In this example we had 12 crystals of space group Pmm2 and wanted to find one with a maximum zone-centre phonon frequency without LO shift of 619 cm⁻¹, within 20 cm⁻¹. We calculated the maximum zone-centre phonon frequency without LO shift with SevenNet-0 in SevenNet, one candidate at a time.

Earlier calculations had given us the mean nearest-neighbour distance for each candidate. The table below lists them.

| candidate | mean nearest-neighbour distance (Å) |
|---|---|
| ScAlAsP | 2.472 |
| ZrHfGe2O6 | 2.051 |
| In4Ni6AuPd | 2.535 |
| Fe2CoNi2Pt3 | 2.554 |
| Co3Cu3Sn2 | 2.577 |
| CaMgAsI | 2.743 |
| ZnHgTeSe | 2.623 |
| Al6CoNi3Rh2 | 2.516 |
| CsLiTa2O6 | 1.993 |
| Ta3NbS10 | 2.344 |
| PdPtTeSe | 2.505 |
| TiTaCo2 | 2.524 |

Among crystals of space group Pmm2, a larger mean nearest-neighbour distance had mostly gone together with a lower maximum zone-centre phonon frequency without LO shift in earlier results. This pattern helped us decide which candidate to try.

We started with PdPtTeSe. Its maximum zone-centre phonon frequency without LO shift was 213 cm⁻¹. Since the value was too low, the next candidate needed a smaller mean nearest-neighbour distance. We took ZrHfGe2O6 (2.051 Å), which gave 735 cm⁻¹. Too high. We moved to a crystal with a larger mean nearest-neighbour distance and chose Ta3NbS10, at 2.344 Å. Its result was 435 cm⁻¹. The results and the rule behind the search told us that the wanted crystal should have a mean nearest-neighbour distance between 2.051 Å and 2.344 Å. Since no candidate we had not yet tried lay in that range, we stopped there. Of the crystals we computed, ZrHfGe2O6 came closest, with a value of 735 cm⁻¹.